**The Grüneisen parameter of crystals that contain ruthenium and a search for a set value**

Among 12 crystals that contain ruthenium, we look for one with a Grüneisen parameter of 1.951, to within 0.040. Candidates are calculated one after another with PBEsol in VASP 6.6.1.

Earlier calculations give the bulk modulus of each candidate:

| candidate | bulk modulus (GPa) |
|---|---|
| Al4RuOs3 (Im-3m) | 247 |
| V2RuW (Heusler) | 274 |
| Sr2RuH6 (Fm-3m) | 53 |
| NiRu (R-3m) | 285 |
| TaRuW2 (F-43m) | 296 |
| RuMoSi (half-Heusler) | 230 |
| TaCo2Ru (P4/mmm) | 283 |
| BaRu2As2 (I4/mmm) | 87 |
| Ti4BeRu3 (Im-3m) | 207 |
| PtRu3 (Cu3Au type) | 336 |
| Al3Cu2Ru (P4/mmm) | 155 |
| Al3CoNiRu (P4mm) | 192 |

Among crystals that contain ruthenium, a higher bulk modulus mostly goes with a larger Grüneisen parameter, as earlier results show. The search uses this to pick candidates. For the first candidate, BaRu2As2, the result is 1.277. The result is too low. With a higher bulk modulus of 247 GPa, Al4RuOs3 is next and gives 1.946. This crystal is the one sought, and the search ends.